### Going through crystals that contain oxygen to match a density

Which of 15 crystals that contain oxygen has a density of 5.5 g/cm³, within 0.2 g/cm³? To find out, we run vdW-DF-cx calculations in SIESTA 5.4.2, one candidate per run.

For every candidate, we already know the mean atomic mass, listed here:

| candidate | mean atomic mass (u) |
|---|---|
| TaNO (C2/m) | 70.3 |
| P2SeO2 (I4/mmm) | 34.6 |
| K4Br2O (I4/mmm) | 47.5 |
| CuSn3O4 (P4mm) | 60.5 |
| LaAgO3 (cubic perovskite) | 59.0 |
| WMoO6 (P4mm) | 47.0 |
| ZnSn3O4 (P4mm) | 60.7 |
| Ag2CO3 (C2/m) | 46.0 |
| ScSbO3 (R3m) | 42.9 |
| BaSrZr2O6 (Imm2) | 50.3 |
| LaLuO3 (I4/mcm) | 72.4 |
| WO3 (P6/mmm) | 58.0 |
| GaBO3 (R-3c) | 25.7 |
| MgZnO2 (R3m) | 30.4 |
| TiTaPb2O6 (P4/mmm) | 73.9 |

So for crystals that contain oxygen, earlier results say the mean atomic mass and the density mostly rise together. A higher mean atomic mass tends to mean a higher density, and we pick on that basis.

The search opens with TaNO, with a density of 8.7 g/cm³. The result exceeds the target, and the search turns to a lower mean atomic mass. The choice is ScSbO3, at 42.9 u, which yields 4.9 g/cm³. A straight line through the last two results puts the target at a mean atomic mass of about 47.2 u. Of the candidates left, WMoO6 is nearest, at 47.0 u, and gives 5.5 g/cm³. This is the crystal that meets 5.5 g/cm³, and we stop.